Calculations with PBEsol, performed in Quantum ESPRESSO, were used to establish at which biaxial strain in the (0001) plane the strain normal to the plane of B2AsP (P3m1) came to −0.162 % within a tolerance of 0.030 %. Only the settings -2.4, -1.2, +1.2 and +2.4 % were accessible to the calculations.

At −2.4 %, the initial calculation yielded 0.372 %. The current value was too high, and because a crystal that is stretched in a plane usually gets thinner across it, the search turned to the side this implied. At −1.2 % the result was 0.175 %. A straight line through the last two results reached the target at about +0.9 %. The nearest available setting was +1.2 %, which gave −0.156 %. This value satisfied the tolerance set for the target, and the search finished after three runs in total.